Runs with PBE in VASP are to find the biaxial strain in the (0001) plane at which the electronic permittivity of Zn2SeS (P3m1) is 6.485, within 0.003. Runs are possible only at -1.5, 0, +1.5 and +3 %.

Beginning at 0 %: 6.495.

Too high. A second run at −1.5 % shows which way to go. It gives 6.487.

The target of 6.485 is met within tolerance, so the search stops here.